HfNb7C2N6 (Pmm2): density against pressure

Which pressure gives HfNb7C2N6 (Pmm2) a density of 8.824 g/cm³, within 0.020 g/cm³? This is found by calculation, with PET-MAD-S 1.6 in UPET. The choice is restricted to 0, 5, 10 and 15 GPa.

Starting at 10 GPa, the value comes out at 9.146 g/cm³. 5 GPa is tried next because the value so far is too high and pressure raises the density. The result is 8.995 g/cm³. Drawing a straight line through the last two results puts the target near -0.7 GPa. At 0 GPa, the nearest available, the value is 8.832 g/cm³. That is within the tolerance, so the search ends here.